This section seeks the biaxial strain in the (001) plane for which GeO2 (rutile) attains a strain normal to the plane of 0.7 %, allowing a deviation of 0.1 %. The strain normal to the plane is calculated with rigid-ion Morse using LAMMPS. Runs were possible at -2, -1, +1 and +2 % only, and the discussion below is confined to these settings.

The first calculation, at +2 %, gives -1.2 %.

At -1 %, the calculation gives 0.7 %. This setting was selected because the preceding value was too low and because a crystal that is stretched in a plane usually gets thinner across it. As this value is within the tolerance of the target, the search is concluded, having required two runs in total.